### Finding the biaxial strain in the (001) plane that gives Sr2TiCrO6 (P4/mmm) a target volume per atom

For Sr2TiCrO6 (P4/mmm) we ask which biaxial strain in the (001) plane gives a volume per atom of 11.664 Å³ within 0.020 Å³. The answer comes from a series of PET-OMat-S calculations carried out in UPET. Our choice is restricted to -2.25, -1.5, -0.75 and 0 %, because these are the only settings at which a run can be done.

We start at −0.75 % and obtain 11.872 Å³. So far the result is too high. We know that stretching a crystal usually gives it more volume, and this tells us which side to move to. The next setting is −2.25 %, and it gives 11.654 Å³. With this, we are within the tolerance of the target, and no further runs are needed. Interpolated between the runs, exactly 11.664 Å³ corresponds to about −2.181 %.